### Search among lead-doped crystals for a target substitution energy

This section describes how I searched 10 lead-doped crystals for a substitution energy of 4.105 eV (within 0.200 eV), computing the substitution energy for each candidate in turn with PBEsol in VASP 6.6.1. The table below gives the change in volume per atom of every candidate, taken from earlier calculations.

```json
[
  {"candidate": "AlNi", "crystal structure": "CsCl type", "defect": "Pb-doped, cell of 32 atoms", "change in volume (%)": 2.845},
  {"candidate": "Al3Ga2InN6", "crystal structure": "P3m1", "defect": "Pb-doped, cell of 36 atoms", "change in volume (%)": 3.700},
  {"candidate": "ScCuTeS", "crystal structure": "Pmm2", "defect": "Pb-doped, cell of 32 atoms", "change in volume (%)": 4.045},
  {"candidate": "ZrHfN2", "crystal structure": "R-3m", "defect": "Pb-doped, cell of 28 atoms", "change in volume (%)": 3.131},
  {"candidate": "GaAlN2", "crystal structure": "R3m", "defect": "Pb-doped, cell of 28 atoms", "change in volume (%)": 4.665},
  {"candidate": "TiTaAl4", "crystal structure": "Amm2", "defect": "Pb-doped, cell of 36 atoms", "change in volume (%)": 1.803},
  {"candidate": "Mo", "crystal structure": "bcc", "defect": "Pb-doped, cell of 32 atoms", "change in volume (%)": 1.326},
  {"candidate": "AlGa3Sb2As2", "crystal structure": "P-4m2", "defect": "Pb-doped, cell of 32 atoms", "change in volume (%)": 2.420},
  {"candidate": "HfTaMoSi6", "crystal structure": "P2", "defect": "Pb-doped, cell of 36 atoms", "change in volume (%)": 2.898},
  {"candidate": "Al3In3AsP5", "crystal structure": "P3m1", "defect": "Pb-doped, cell of 48 atoms", "change in volume (%)": 0.676}
]
```

In earlier results for lead-doped crystals, the ones whose change in volume per atom is larger mostly have a substitution energy that is higher. This trend, which I apply only within lead-doped crystals, guided the choice.

The substitution energy of Pb-doped Al3In3AsP5, the first candidate, is 1.403 eV.

To raise the result, I turned to Pb-doped AlGa3Sb2As2, which has a larger change in volume per atom of 2.420 %. Its result is 1.227 eV.

Contrary to expectation, Pb-doped AlGa3Sb2As2 ends up further from the target, a reminder that the change in volume per atom is not all that counts. I continued from this point. Since the result falls short of the target, the next candidate has a larger change in volume per atom. I took Pb-doped ScCuTeS (4.045 %) and obtained 4.187 eV.

This meets the target: Pb-doped ScCuTeS has 4.187 eV, and I stopped after three runs.